**The biaxial strain in the (001) plane at which Pb2SeS (P4/mmm) reaches the wanted band gap**

We looked for the biaxial strain in the (001) plane that brings the band gap of Pb2SeS (P4/mmm) to 0.562 eV, with a tolerance of 0.010 eV, using r2SCAN in VASP 6.6.1. The calculations could be done at -1.5, -0.75, 0, +0.75 and +1.5 % only.

The run at +0.75 % comes out at 0.623 eV.

The value is above the target, but from a single run we do not know in which direction to move. A second run at 0 % gives 0.566 eV. We stopped here, since this result is within the tolerance. In total the search took two runs.